Dependence of the mean nearest-neighbour distance of In2Ge2O7 (C2/m) on the biaxial strain in the (010) plane

At what biaxial strain in the (010) plane does the mean nearest-neighbour distance of In2Ge2O7 (C2/m) come to 1.849 Å, within 0.001 Å? To find out, calculations were run with PBE in VASP. Calculations are available only at the settings 0, +1.2, +2.4 and +3.6 %.

The first run, at 0 %, gives 1.838 Å.

The value so far is too low. Since stretching a crystal usually moves its atoms apart, the next run used +1.2 %, which gave 1.841 Å.

From the last two runs, a linear estimate puts the target at roughly +4.4 %. At +3.6 %, the nearest setting available, the result is 1.849 Å.

That result is within the tolerance, and the search is complete after three runs.

The table below lists all runs described above, in the order in which they were carried out.

```
strain (%)	mean nearest-neighbour distance (Å)
0	1.838
1.2	1.841
3.6	1.849
```